**Selection among crystals of three elements by minimum direct gap**

The aim is to find, among 14 crystals of three elements, a crystal whose minimum direct gap equals 2.568 eV to within 0.200 eV. Candidates are evaluated successively by HSE06 calculations with VASP. Prior to these calculations, all structures had been relaxed using r2SCAN+rVV10. The table below lists the previously known mean atomic mass of each candidate.

```
candidate,structure,mean atomic mass (u)
Mo2TeSe3,P3m1,92.74
SnAsBr,P3m1,91.18
NiPSe3,R-3,65.32
SnPbF4,P4/nmm,66.98
TiSn2S6,P-31m,53.07
SnPb3O6,R3,83.63
GeSb2Se4,R3m,90.29
Lu2Ge2O5,P-3m1,63.91
Pb2TeSe,P2_1/m,155.24
GeBi2Se4,R3m,115.21
B3AsN2,R32,22.56
GeSnSe4,P-3m1,84.54
W2TeS3,P3m1,98.58
AlB2N3,C2/m,15.10
```

Earlier results for crystals of three elements show that those with a higher mean atomic mass mostly have a smaller minimum direct gap. This tendency guides the choice of candidates. The initial candidate, SnAsBr, returns a minimum direct gap of 1.511 eV. The result being too low, the search proceeds to Lu2Ge2O5, whose mean atomic mass of 63.91 u is lower. It returns 1.571 eV. The value lies below the target. The next candidate, B3AsN2, has a lower mean atomic mass of 22.56 u and gives 2.502 eV. B3AsN2 meets the target with 2.502 eV, after three runs.